Which of these 12 crystals that contain tantalum has a formation energy of -3.1935 eV/atom, within 0.1000 eV/atom? The formation energy is calculated with PBE in CP2K, one candidate at a time.

The table below lists the mean nearest-neighbour distance of each candidate, as found in earlier calculations.

\begin{tabular}{lrr}
\hline
candidate & structure & mean nearest-neighbour distance (Å) \\
\hline
TaAlPb2O6 & P4/mmm & 2.116 \\
LuTaO4 & Cmmm & 2.018 \\
Ta3Nb3Ge2 & R32 & 2.661 \\
Ta2Nb4C3 & C2/m & 2.194 \\
Ta2Si3Ge & Amm2 & 2.706 \\
LaScTaNbO8 & I-4 & 1.961 \\
ScTaPb2O6 & Pmm2 & 2.064 \\
TaNb2Sb3 & Cm & 2.814 \\
Li2TiTa & Pmm2 & 2.735 \\
Ca2TaBiO6 & P4/mmm & 2.229 \\
Ta2Mo2CN3 & C2/m & 2.168 \\
Li5TaSe5 & C2/m & 2.583 \\
\hline
\end{tabular}

In earlier results for crystals that contain tantalum, the ones with a larger mean nearest-neighbour distance have mostly had a higher formation energy too. We use this to pick the next candidate.

We start with Li5TaSe5, which gives -1.0083 eV/atom.

Too high. We move to a smaller mean nearest-neighbour distance and try LuTaO4 (2.018 Å), which gives -3.1864 eV/atom.

This crystal is the one we were after, and the search ends.